### Mean nearest-neighbour distance of crystals of space group P3m1: locating a target value

Among 12 crystals of space group P3m1, we look for one with a mean nearest-neighbour distance of 2.739 Å, to within 0.040 Å. Candidates are calculated one after another with r2SCAN in VASP.

The following table lists the mean atomic mass of the candidates, which is known beforehand.

```
candidate  mean atomic mass (u)
SrAlGeH                    47.1
MgGeSb2                    85.1
B3PN2                      15.2
NbGeSnC                    74.1
TiSi7C8                    21.3
In2BN3                     47.1
Si7C9                      19.0
InAuSb2                   138.8
ZnHg2Te2S                 125.6
InSn                      116.8
HfSi3O8                    32.6
Ga5GePb2                  104.5
```

In earlier results for crystals of space group P3m1, the mean atomic mass and the mean nearest-neighbour distance mostly rise together: a higher mean atomic mass, a larger mean nearest-neighbour distance. This trend guides the search among the candidates.

1. ZnHg2Te2S is calculated first and gives 2.591 Å.
2. The value is below the target. The next candidate, InAuSb2, has a higher mean atomic mass of 138.8 u and yields 2.714 Å.

The result is within the tolerance, so this is the crystal that was looked for.